**Finding the share of Ge replaced by P that gives Ge3Sn (R3m) the wanted lattice parameter a**

To find out which share of Ge replaced by P brought the lattice parameter a of Ge3Sn (R3m) to 4.1988 Å (within 0.0010 Å), I did a series of calculations in VASP 6.6.1 with r2SCAN. Only the settings 0, 4.76, 8.33 and 16.67 % were available for runs, so I could not check anything in between.

I started at 16.67 %, which gave 4.2286 Å. The result from the first run, made at an end setting, was too high. Because no setting existed past that end, the search could only continue in one direction, and 4.76 % gave 4.1957 Å.

Between 4.76 % and 16.67 % the result crossed the target, so I picked 8.33 % in that range. The result was 4.1987 Å. The result was within the tolerance, which ended the search after three runs.